The aim of this series is to determine at which biaxial strain in the (110) plane the volume per atom of GeO2 (rutile) reaches 9.06 Å³, within 0.02 Å³. Calculations with OFR2 in VASP 6.6.1 are used to answer this. Only the settings -2.25, -1.5, -0.75 and 0 % are open to calculation in the present work.

The initial run was made at 0 % and produced 9.42 Å³. It is established that stretching a crystal usually gives it more volume. Given that the value so far is too high, the next setting to examine is −1.5 %, and its result is 9.18 Å³.

A straight line through the last two runs reaches the target at about −2.25 %. The nearest available setting is −2.25 %, which gave 9.07 Å³. The search is therefore complete, having required three runs in total.